The task is to find the biaxial strain in the (001) plane at which WO3 (ReO3 type) has a band gap of 0.814 eV, to within 0.008 eV. I use r2SCAN in VASP 6.6.1 for the runs. Runs are possible at 0, +0.8, +1.6 and +2.4 %, and at no settings outside this list.

I start at +0.8 %, which gives 0.862 eV. The value is above the target. With a single run I cannot tell which direction lowers it, so I try +2.4 % next and get 0.760 eV. A linear estimate from the last two runs puts the target near +1.55 %, so I run at +1.6 %, the closest setting available. It gives 0.811 eV. This result is close enough to the target of 0.814 eV, and I end the search after three runs.